# Finding the pressure at which Si2GeO6 (C222) reaches a given lattice parameter b

The question is at which pressure the lattice parameter b of Si2GeO6 (C222) reaches 8.606 Å, within 0.020 Å. I answered it with PET-OMat-S+D3(BJ) calculations in UPET 0.3.1. We can only run the calculations at 0, 2, 4, 6 and 8 GPa.

The first setting is 0 GPa. The result is 9.033 Å. The value so far is too high. Since pressure usually shortens the lattice parameters, the next run was 4 GPa, which gave 8.847 Å. The last two runs give a linear estimate of about 9.2 GPa. The next run is at 8 GPa, the nearest setting, and gives 8.597 Å. This lies within the tolerance of the target, which ends the search.